Setting the density of MgGeTe3 (Pm) by share of Mg replaced by Zn

Target: a density of 6.065 g/cm³ for MgGeTe3 (Pm), within 0.040 g/cm³. Setting: share of Mg replaced by Zn. Method: PBEsol in VASP. For this, the options are 0, 25, 50, 75 and 100 %, with nothing outside that list.

At 50 %, the first result is 5.916 g/cm³. Since the result is below the target and one run cannot show the way, the next run is at 75 %. It comes out at 6.046 g/cm³. That is within tolerance of the target, so the search stops here after two runs.